This section looks at the Fermi velocity of NaTiBrN (R3m). We look for the biaxial strain in the (0001) plane where it equals 1.67 ×10⁵ m/s, within 0.01 ×10⁵ m/s. All runs use optB86b-vdW in VASP. The runs are limited to -1.5, 0, +1.5 and +3 %.

We begin with a run at 0 %. It gives 1.58 ×10⁵ m/s. This is too low. One run does not show which way to go. So we make a second run at +3 %. It gives 1.48 ×10⁵ m/s. A linear estimate from the last two runs gives about -2.7 %. The closest setting we have is -1.5 %. The run there gives 1.67 ×10⁵ m/s. So the target of 1.67 ×10⁵ m/s is met within the tolerance. It took three runs.